### Finding the biaxial strain in the (001) plane that gives MnS (rock salt) a desired maximum atomic spin moment

We want to find the biaxial strain in the (001) plane at which MnS (rock salt) has a maximum atomic spin moment of 3.954 μB, to within 0.010 μB, using rev-vdW-DF2 calculations in VASP. Calculations are available only at the following settings: -2.4, -1.2, 0, +1.2 and +2.4 %.

A first calculation at 0 % yields 3.920 μB.

The value is too low, and the direction to move is not yet known, so a second run follows at −1.2 %. It yields 3.875 μB.

A straight line through the last two runs reaches the target at about +0.9 %. The nearest available setting is +1.2 %, which gives 3.955 μB.

With 3.955 μB at +1.2 %, the target of 3.954 μB is met, and the search ends after three runs.